This report covers a search for the strain along [0001] under uniaxial stress that gives TaSi3C4 (P3m1) a uniaxial stress of -6.6 GPa within 0.6 GPa, based on PBE calculations in VASP. Runs can only be made at the following settings: -1.6, -0.8, +0.8 and +1.6 %.

The first run, at +0.8 %, gives 3.0 GPa. The result so far is too high, and more stretching needs more tensile stress. On that basis the search continues with -0.8 %, which returns -3.2 GPa. A straight line through the two latest points meets the target near -1.68 %, so -1.6 % is chosen. Result: -6.4 GPa. That meets the target of -6.6 GPa within the set tolerance, so no further runs are needed.